## Which of the crystals of space group C222 has the wanted density

The question was which of these 14 crystals of space group C222 has a density of 3.000 g/cm³, give or take 0.200 g/cm³. I ran the candidates one by one with r2SCAN in VASP.

The table lists the mean atomic mass of each candidate. These values were known beforehand.

```
candidate    mean atomic mass (u)
Ga5Pb3                        121
Si11Sn                         36
Ta2MoSi6                       70
Ti2NbAl6                       39
Ga4B2SbAsP4                    52
CoAuSn8                       121
ZrGe2O6                        37
AuPdSn8                       125
Si2SnO6                        30
Al2B4PN5                       17
ZrHfSn2S8                      64
HfTi2VO8                       38
ZrHfSi2Se8                     80
Si3GeC2                        30
```

The choice follows a trend seen for crystals of space group C222: where the mean atomic mass is higher, the density is mostly higher too.

I started with CoAuSn8, which gave 8.479 g/cm³. That is too high, so I picked a crystal with a lower mean atomic mass: Si2SnO6, at 30 u. It gave 3.091 g/cm³. This one fits, so I stopped here.